Goal: a formation energy of -2.6547 eV/atom ± 0.0200 eV/atom for Sc3InO6 (R3), by varying the share of Sc replaced by Al. Calculations: PBEsol, GPAW. The calculations can be run at 0, 33.3, 66.7 and 100 % and at no other setting.

A first run at 33.3 % yields -2.9421 eV/atom. This is too low. To find the direction, a second run at 0 % gives -3.1024 eV/atom. Drawing a straight line through the last two results gives roughly 93 %. The closest setting, 100 %, yields -2.6609 eV/atom. This matches -2.6547 eV/atom within the tolerance. The search ends after three runs.